In this example, the question is which of 10 crystals of space group Pmmm that contain tin has a mean nearest-neighbour distance of 2.73 Å, within 0.03 Å. We calculate the mean nearest-neighbour distance for one candidate at a time, using MACE-MPA-0 in MACE. We already know the mean atomic mass of all candidates. It is listed below.

```
candidate    mean atomic mass (u)
ZrHfSiSnSe8                 87.36
SiGeSn6O16                  44.54
TiSnO4                      38.43
BaSrHfSnO6                  61.81
Si2GeSnSe8                  73.27
Si2GeSnO8                   31.29
CuPd2Sn                     98.77
Sn4Se3S                     92.98
NiCuPd4Sn2                  98.17
Si2GeSnS8                   42.00
```

Among crystals of space group Pmmm that contain tin, those with a higher mean atomic mass have mostly shown a larger mean nearest-neighbour distance in earlier results. That rule guides the choice here.

First on the list is ZrHfSiSnSe8, which gives a mean nearest-neighbour distance of 2.60 Å.

Because the result is too low, we choose NiCuPd4Sn2, whose mean atomic mass of 98.17 u is higher. Its result is 2.73 Å.

Here we have found the crystal we wanted, after two runs.